The density of crystals that contain tin: a targeted search

Among 11 crystals that contain tin, we seek one whose density equals 3.092 g/cm³ within 0.200 g/cm³. The density is computed with PBEsol in VASP, for a single candidate per run. Before the search, the mean atomic mass of each candidate is available. The values are these:

| candidate | structure | mean atomic mass (u) |
|---|---|---|
| Ge3SnS8 | C2 | 49.42 |
| Si2GeSnS8 | Pmmm | 42.00 |
| Hf2TiSnO8 | P3m1 | 54.30 |
| ZrHf2SnO8 | P-4m2 | 57.91 |
| GeSnO4 | P-6m2 | 42.56 |
| Ti2SnPb3O9 | Pm | 65.34 |
| GeSn | P3m1 | 95.67 |
| InAuSn | Amm2 | 143.50 |
| Si2SnS6 | C2 | 40.80 |
| ZrHfSn2O8 | P-4m2 | 52.93 |
| CdSnTe2 | R3m | 121.58 |

The choice is guided by earlier results for crystals that contain tin. In those, crystals with a higher mean atomic mass mostly show a higher density. The first candidate is CdSnTe2. Its density comes out as 5.199 g/cm³. That is too high, so a crystal with a lower mean atomic mass is next: GeSn, with a mean atomic mass of 95.67 u. It gives 5.552 g/cm³. Against expectation, the value for GeSn moved away from the target. We keep in mind that the mean atomic mass is only a rough guide and carry on. Since we are above the target, we move to a lower mean atomic mass. Ti2SnPb3O9, at 65.34 u, gives 8.408 g/cm³. Contrary to the rule of thumb, Ti2SnPb3O9 took us further from the target. The mean atomic mass evidently does not decide everything, and the search goes on. We are above the target and go to a lower mean atomic mass: the calculation for Si2SnS6, with a mean atomic mass of 40.80 u, yields 2.958 g/cm³. This value matches the target of 3.092 g/cm³, so the crystal is the one sought, and we stop here.